# Finding the pressure that gives Mg5Zn3S8 (R3m) a chosen lattice parameter c

For Mg5Zn3S8 (R3m), a lattice parameter c of 72.063 Å is targeted, with a tolerance of 0.100 Å. The pressure is varied, and each setting is calculated with MACE-MPA-0 in MACE. Runs could be carried out at 0, 2.5, 5 and 10 GPa and at no other setting.

At 0 GPa, the result is 73.340 Å.
The value obtained so far was too high. It is known that pressure usually shortens the lattice parameters. The next run therefore used 5 GPa, on the side this points to. It gave 72.023 Å.
The run at 5 GPa gives 72.023 Å, which meets the target. In total, two runs were needed.